The question is which pressure gives SiSnPbC (R3m) a lattice parameter c of 50.7057 Å, within a tolerance of 0.0700 Å. Each step is a calculation with LDA, carried out in SIESTA. Because runs can only be performed at 0, 1.5, 3 and 4.5 GPa, the question comes down to choosing among these settings.

Starting at 0 GPa, the calculation returns 51.6451 Å.

It is known that pressure usually shortens the lattice parameters. Since the value found so far is too high, the search shifts accordingly to 3 GPa, where the result is 50.6611 Å. This settles the question: at 3 GPa the value comes to 50.6611 Å, within range of 50.7057 Å, and it took two runs to get there.